For SiGeSnN4 (Pm), the biaxial strain in the (100) plane is sought at which the minimum direct gap comes to 1.72 eV, within 0.01 eV. Each run is a calculation with PBEsol in Quantum ESPRESSO. The set of settings at which calculations were possible is limited to -3.6, -2.4, -1.2 and 0 %.

At −3.6 %, the initial run yields 1.56 eV. A value that is too low at an extreme setting leaves only one direction open. Accordingly, −2.4 % was examined next, and it gave 1.64 eV. A straight line through the last two results reaches the target at about −1.2 %. The nearest available setting is −1.2 %, which gives 1.69 eV. The last two results, joined by a straight line, indicate a setting of about −0.5 %. The next run uses the closest available value, 0 %, and gives 1.72 eV. The result is therefore within the tolerance, and the search concludes.

A summary of all runs, in the sequence in which they were made, is provided below.

| strain (%) | minimum direct gap (eV) |
|---|---|
| −3.6 | 1.56 |
| −2.4 | 1.64 |
| −1.2 | 1.69 |
| 0 | 1.72 |